### Searching crystals that contain arsenic for a target effective electron mass

The search covers 11 crystals that contain arsenic. The goal is an effective electron mass of 1.718 mₑ, within 0.060 mₑ. Each candidate is calculated in turn with PBE+D3(BJ) in VASP.

For each candidate, the band gap is already known from earlier calculations. The values follow.

| candidate | band gap (eV) |
|---|---|
| Sb3As5O12 (P1) | 3.2 |
| CuAsCl4 (C2/m) | 0.3 |
| AlB5As3N3 (C2) | 0.9 |
| SbAsF6 (Pm) | 4.7 |
| SbAsSeSI2 (Pm) | 1.2 |
| Nb2PbAs2O9 (I4/mmm) | 1.3 |
| TaAsCl8 (P2) | 2.3 |
| ZrAsBr (P3m1) | 1.3 |
| Bi3As5O12 (P1) | 2.6 |
| Al2SbAs (Pmc2_1) | 0.9 |
| ZnCdAs2S6 (C2) | 1.6 |

The candidates are crystals that contain arsenic. In earlier results for such crystals, a larger band gap mostly went with a larger effective electron mass. This rule guides the search.

First comes ZnCdAs2S6, with an effective electron mass of 0.237 mₑ. That is too low. The next candidate has a larger band gap. It is SbAsF6, at 4.7 eV, and it gives 1.701 mₑ. This is the crystal sought. The search took two runs.